Pressure as a handle on the volume per atom of CaRh2 (cubic Laves)

In this exercise, the pressure is varied until the volume per atom of CaRh2 (cubic Laves) lies within 0.06 Å³ of 17.34 Å³. The volume per atom is calculated with PBE in the unnamed code. For this exercise, the available settings are limited to 0, 2.5, 5, 7.5 and 10 GPa.

At 0 GPa, the first run gives 18.03 Å³. So far the result is too high, and it is known that pressure lowers the volume per atom. The search therefore continues with 5 GPa and obtains 17.37 Å³. Since this is within the tolerance, no further runs are needed. In total the search took two runs.